This section looks for the pressure at which the mean nearest-neighbour distance of In2Si2O7 (C2/m) comes to 1.7108 Å (to within 0.0010 Å). The calculations use PBEsol in VASP 6.6.1. Runs are possible at 0, 3, 6 and 12 GPa and at no other settings.

We begin at 0 GPa, which gives 1.7240 Å. So far the result is too high. Given that pressure usually brings the atoms closer together, the setting on the side indicated is 6 GPa, and it yields 1.7108 Å. Since this is close enough to 1.7108 Å, the search ends at this point.